The question is which strain along [001] under uniaxial stress brings the minimum direct gap of GeSe2 (I-42d) to 1.979 eV, within 0.007 eV. Calculations with r2SCAN+D3(BJ) in GPAW 26.7.0 answer it. These calculations start from structures relaxed with PBE. Runs are possible only at 0, +1.5, +3 and +4.5 %.

Starting at 0 % yields 2.050 eV. The first setting lay at the edge of the range. The resulting value was too high. The search could only continue in one direction. It continued with +1.5 %. The value there is 2.025 eV. The linear estimate from the last two runs is about +4.3 %. The closest setting on offer is +4.5 %. The result is 1.958 eV. Fitting a straight line to the last two points puts the target at about +3.6 %. The run at +3 %, the nearest option, gives 1.994 eV. No available setting hits 1.979 eV within the tolerance. The target lies between the results for +3 % and +4.5 %. The closest is +3 %, with 1.994 eV. Interpolating linearly between +3 % and +4.5 % gives about +3.6 %.

Below is the full list of runs, from first to last.

| strain (%) | minimum direct gap (eV) |
|---|---|
| 0 | 2.050 |
| 1.5 | 2.025 |
| 4.5 | 1.958 |
| 3 | 1.994 |